The question here is what share of Te replaced by Se brings the density of FeTe2 (Pnnm) to 7.161 g/cm³, within 0.050 g/cm³. Runs with PET-OMat-S in UPET are used to find it. The data set contains runs for 0, 25, 50, 75 and 100 %, and for no other settings.

Starting at 50 %, the calculation gives 7.681 g/cm³.

Since the value is too high and the direction is not yet known, a second run is made at 100 %. The result is 7.132 g/cm³.

The result is within the tolerance, so the search stops here.